Strain along [0001] under uniaxial stress as a means of setting the volume per atom of SiGe3 (P3m1)

The aim is to determine the strain along [0001] under uniaxial stress for which SiGe3 (P3m1) attains a volume per atom of 21.91 Å³, within a tolerance of 0.01 Å³. The calculations are carried out in UPET with PET-MAD-S 1.6. Calculations are available only at the following settings: -1.5, -1, -0.5 and 0 %.

Starting at −0.5 %, the value obtained is 22.06 Å³. So far the result is too high. It is known that stretching a crystal usually gives it more volume. The search therefore moves to −1.5 %, which yields 21.91 Å³. The result is within the tolerance, so no further run is needed. In total, two runs were made.